The strain along [11-20] under uniaxial stress at which Li2F (CdI2 type) reaches a desired uniaxial stress

At which strain along [11-20] under uniaxial stress does the uniaxial stress of Li2F (CdI2 type) reach -1.2 GPa, within 0.1 GPa? Calculations with PBEsol in VASP answer this. We can compute the crystal only at -1.6, -0.8, +0.8 and +1.6 %.

Starting at +0.8 %, we get 0.5 GPa. The value so far is too high. Since more stretching needs more tensile stress, the next run moves to -1.6 %, which gives -1.2 GPa. That meets the target of -1.2 GPa within the tolerance, so no further runs are needed.